## Finding the share of Si replaced by Ge that gives Si (diamond) a chosen band gap

This search looks for the share of Si replaced by Ge that gives Si (diamond) a band gap of 0.6 eV, to within 0.1 eV. Each run is a PBE calculation in CP2K 2026.2. Calculations are available only at 0, 37.5, 62.5 and 100 %.

The search starts at 62.5 %. This gives 0.3 eV. The result is too low. A second run at 37.5 % shows the direction. It gives 0.6 eV. The result lies within the tolerance. No further runs were needed.